For In4Sb3N (P-43m), the aim is a volume per atom of 22.79 Å³, within 0.30 Å³, and the quantity to be varied is the share of In replaced by Al. The calculations were carried out at the PBEsol level in VASP. Calculations are, however, available only at 0, 25, 50, 75 and 100 %, so the answer must be drawn from these settings alone.

A first calculation at 75 % produces 24.26 Å³.

The value exceeds the target. Since one run alone does not reveal the direction of change, a further calculation is performed at 100 %, yielding 22.92 Å³. The result lies within the tolerance, so no further runs are needed.